The aim is to find the biaxial strain in the (110) plane that gives ZnGeP2 (I-42d) a density of 4.06 g/cm³, within 0.01 g/cm³. This is worked out with a series of calculations using HSE06 in the unnamed plane-wave code. Only -1, -0.5, 0, +0.5 and +1 % are available as settings for the runs.

The first run, at 0 %, gives 4.13 g/cm³. The value so far is too high. Since stretching a crystal usually lowers its density, the next setting to try is +0.5 %, which gives 4.09 g/cm³. A linear estimate from the last two runs points to about +0.88 %. The nearest setting we can use is +1 %, and it gives 4.06 g/cm³. This is close enough to the target of 4.06 g/cm³, and the search stops.

Here is the full list of runs, set out in the order in which they were made.

| strain (%) | density (g/cm³) |
|---|---|
| 0 | 4.13 |
| 0.5 | 4.09 |
| 1 | 4.06 |